# Pressure as a control on the linear thermal expansion coefficient at 300 K of NaBr (rock salt)

We sought the pressure at which the linear thermal expansion coefficient at 300 K of NaBr (rock salt) reached 23 ×10⁻⁶/K to within 1 ×10⁻⁶/K, using PET-OMAD-S calculations in UPET 0.3.1. The available runs covered 0, 2, 4 and 6 GPa and no other settings.

Starting at 0 GPa, we obtained 41 ×10⁻⁶/K. Because the first run, at an extreme setting, already gave a value that was too high, the search could only move in one direction. 2 GPa came next and gave 30 ×10⁻⁶/K. From a straight line through the last two points, the target lay at about 3.3 GPa. The run at 4 GPa, the nearest setting, gave 23 ×10⁻⁶/K. It was within the tolerance, so the search stopped there.

The table below lists all runs described above, in the order in which they were made.

| pressure (GPa) | linear thermal expansion at 300 K (×10⁻⁶/K) |
|---|---|
| 0 | 41 |
| 2 | 30 |
| 4 | 23 |